A target mean nearest-neighbour distance of 2.9053 Å, with a tolerance of 0.0005 Å, is set for ZrV (CsCl type). The required strain along [001] under uniaxial stress is located by calculations with PBE+rVV10L in VASP. The available settings are limited to -1.2, 0, +1.2 and +2.4 %.

A first run is made at 0 % and gives 2.9019 Å.

The value obtained so far is too low. Since stretching a crystal usually moves its atoms apart, +1.2 % was run next, and 2.9051 Å was obtained. This is within the tolerance, and the search ends after two runs.